The question for WMoTe2Se2 (P3m1) is at which biaxial strain in the (0001) plane its mean nearest-neighbour distance reaches 2.6059 Å, within 0.0008 Å. I am answering it with PBE+D3(BJ) calculations in GPAW. I have set up calculations at 0, +0.75, +1.5 and +2.25 % only. Settings between these values are not possible.

I started at 0 %, which gives 2.5966 Å. The value so far was too low. Since stretching a crystal usually moves its atoms apart, I moved to +0.75 %, on the side this points to, and obtained 2.6014 Å. From a straight line through the two most recent points, the target should be near +1.45 %. Running at +1.5 %, the closest available setting, gives 2.6064 Å. This result lies within the tolerance, and I ended the search at this point.